Screening crystals of space group Imm2 for a target volume per atom

Using MACE-MPA-0 in MACE, we look for a crystal with a volume per atom of 11.8 Å³, within 0.6 Å³, among 13 crystals of space group Imm2. The candidates are calculated one by one. Each candidate comes with a known mean atomic mass, shown in this table.

| candidate | mean atomic mass (u) |
|---|---|
| VMo3Si4Ge4 | 61.80 |
| BaCaZr2O6 | 45.59 |
| Ga3SbP2 | 65.48 |
| Mg7Se6S | 48.29 |
| YZr2Al3Ni3 | 58.71 |
| Ga3In2As5 | 81.34 |
| HfTi2NbO8 | 41.26 |
| Ta2Sn2Pb4O13 | 77.91 |
| AlGa4Sb3As2 | 82.10 |
| GaIn4AsP4 | 72.78 |
| Ge5Sn3C2 | 74.33 |
| MgZn4S5 | 44.61 |
| CoCu3 | 62.39 |

Earlier results tell us something useful here: among crystals of space group Imm2, the volume per atom is mostly larger when the mean atomic mass is higher. The choice of candidates follows this trend.

1. First we calculate Ta2Sn2Pb4O13 and obtain 14.8 Å³.
2. Too high. Next is GaIn4AsP4, whose mean atomic mass is lower, at 72.78 u. Its result is 26.0 Å³.
3. This goes against the rule of thumb: GaIn4AsP4 takes us further from the target. Clearly the mean atomic mass is not the only factor, and the search goes on. We need a lower result, which points to a lower mean atomic mass. HfTi2NbO8, with 41.26 u, gives 11.7 Å³.

This is within the tolerance, so this crystal is the one we were looking for.